### The biaxial strain in the (10-10) plane that brings ScTlS2 (P6_3/mmc) to a chosen density

This search looks for the biaxial strain in the (10-10) plane that gives ScTlS2 (P6_3/mmc) a density of 5.63 g/cm³, within 0.01 g/cm³. Each run is a calculation with PBE in Quantum ESPRESSO. Runs were possible at a fixed set of values, namely -1.2, 0, +1.2 and +2.4 %.

The first run, at 0 %, gives 5.54 g/cm³. The result is too low. Basic physics says that stretching a crystal usually lowers its density. This makes -1.2 % the sensible next setting. It returns 5.63 g/cm³. That is within the tolerance, so the search ends here.